Here 10 crystals of three elements are searched for a refractive index of 2.096, within 0.020, with one candidate at a time calculated by PBE in VASP.

Earlier calculations provide the band gap for every candidate, as collected in the following table.

| candidate | structure | band gap (eV) |
|---|---|---|
| Si3SnO8 | C2 | 3.445 |
| GeC2N4 | Pn-3m | 4.442 |
| SrSnO3 | Cmcm | 2.127 |
| LiSbO3 | R-3 | 2.824 |
| K3TlCl4 | Pm-3m | 3.452 |
| MgIn2O4 | spinel | 1.829 |
| RbAlF4 | P4/mbm | 6.921 |
| NaHO | Cmcm | 2.849 |
| SrMgI4 | R-3m | 1.786 |
| YAlP2 | P3m1 | 1.348 |

The choice is guided by earlier results for crystals of three elements: in these, a larger band gap mostly comes with a lower refractive index.

The first candidate is NaHO, and its refractive index comes out as 1.529.

That is too low, so a crystal with a smaller band gap comes next: YAlP2, whose band gap is 1.348 eV. It gives 2.937.

On a straight line through the two latest results, the target lies near a band gap of 2.245 eV. Among the remaining candidates, SrSnO3 (2.127 eV) is closest and yields 2.087.

Since this is within the tolerance of the target value, this crystal is the one that was looked for, found after three runs.